A series of LDA calculations with SIESTA 5.4.2 was used to identify the biaxial strain in the (0001) plane at which the volume per atom of W3MoTe2Se6 (P3m1) comes to 20.17 Å³, within 0.05 Å³. Calculations are available only at the following settings: -1.5, -0.75, 0, +0.75 and +1.5 %.

At 0 %, the calculation gives 20.63 Å³.

It is known that stretching a crystal usually gives it more volume. As the value so far was too high, the search moved to -1.5 %, where the result was 20.16 Å³. The tolerance is thus satisfied, and the search terminates after two runs.